Finding the biaxial strain in the (100) plane that gives SiGe2SnO8 (Imm2) a target minimum direct gap

Runs with PBE+D3(BJ) in VASP are used to find the biaxial strain in the (100) plane at which the minimum direct gap of SiGe2SnO8 (Imm2) equals 1.22 eV within 0.04 eV. The geometries come from an earlier relaxation with PBEsol. Calculations are available only at the following settings: -1.5, 0, +1.5 and +3 %.

At 0 %, the result is 1.77 eV. The value is above the target, but the direction is not yet known, so we try −1.5 %. This gives 2.04 eV. From the last two runs, a linear estimate gives about +3.1 %. The closest available setting, +3 %, yields 1.21 eV. This lies within the tolerance of the target, so the search ends after three runs.